### Tuning the minimum direct gap of Si3Sn (R3m) by thickness of a hydrogen-capped film with (11-20) faces

At which thickness of a hydrogen-capped film with (11-20) faces does the minimum direct gap of Si3Sn (R3m) reach 1.218 eV, within 0.030 eV? Calculations with rVV10 in Quantum ESPRESSO 7.5 answer this. The crystal structures were relaxed with PBE before these calculations. Values are available at 6.1, 8.1, 10.2 and 12.2 Å. Other settings have no entries.

At 12.2 Å, the first run gives 0.931 eV. At the end setting of the first run, the value was too low. So the search can only move one way. 8.1 Å comes next, with a result of 1.205 eV. This matches the target of 1.218 eV within the tolerance. The search stops after two runs.